**Screening crystals that contain mercury for a target band gap**

Which of 10 crystals that contain mercury reaches a band gap of 1.288 eV, within 0.060 eV? To answer this, I computed the band gap of one candidate at a time with LDA in GPAW. The crystal structures were relaxed beforehand with r2SCAN.

For all candidates the mean atomic mass is available beforehand. I list it in the following table.

| candidate | mean atomic mass (u) |
|---|---|
| Mg2ZnHgS4 (I-42m) | 55 |
| CsYHgSe3 (Cmcm) | 110 |
| GaAgHg2Se2S2 (Fmm2) | 100 |
| Cu2HgSnSeS3 (Cm) | 78 |
| Zn2BeHg3Te6 (Cm) | 126 |
| AgHgAsS3 (Cc) | 80 |
| Hg2C (antifluorite) | 138 |
| Cs4ZnHgCl8 (Pm) | 77 |
| Cu2HgSiTeSeS2 (Cm) | 78 |
| Hg4TeSe2S (P4/mmm) | 140 |

Among crystals that contain mercury, a higher mean atomic mass has in earlier calculations mostly gone together with a smaller band gap, and I relied on this to choose the next candidate.

My first calculation was for Cs4ZnHgCl8, giving 2.951 eV. The result lies above the target, which calls for a higher mean atomic mass. I took Hg2C, at 138 u, and its calculation gave 0.000 eV. A linear estimate from the last two results places the target near a mean atomic mass of 111 u. The nearest remaining candidate is CsYHgSe3, with 110 u, which gave 1.295 eV. This crystal is therefore the one I was looking for.